Searching among crystals that contain oxygen for a given longitudinal speed of sound

There are 14 crystals that contain oxygen to choose from. We want one whose longitudinal speed of sound is 7.386 km/s, within 0.100 km/s, and we calculate one candidate at a time with PBEsol in VASP.

Earlier calculations give the volume per atom of each candidate. The table below lists these values.

```
candidate,structure,volume per atom (Å³)
GeSnO4,I4_1/a,10.388
Al2BBiO6,C2,11.976
AlInCu2O4,P-3m1,11.762
ScAlIn2O6,R3,11.334
Sr6SnPbO2,Fm-3m,26.716
BaW2O6,P-31m,15.281
Zn3CdO4,Pmm2,12.810
NaLi2Co3O6,C2/m,8.429
TiNbPb2O6,P4/mmm,12.640
NbCuO3,C2/m,13.786
KLiTa2O6,Fm-3m,12.438
RbIO3,R3m,17.860
GaWBiO6,P312,12.690
YBiO3,P3m1,14.290
```

Earlier results for crystals that contain oxygen show that those with a larger volume per atom mostly have a lower longitudinal speed of sound. We use this to guide the choice.

We begin with Sr6SnPbO2. Its longitudinal speed of sound comes out as 4.244 km/s. The result falls short of the target. So we look for a smaller volume per atom and take BaW2O6, with 15.281 Å³. Its result is 4.102 km/s. For BaW2O6 the value went the wrong way, although the rule of thumb said otherwise. The volume per atom alone does not decide the outcome, and we continue. We are below the target, so the next crystal should have a smaller volume per atom. NaLi2Co3O6 fits, with 8.429 Å³, and gives 7.386 km/s. This crystal meets the target of 7.386 km/s. The search took three runs.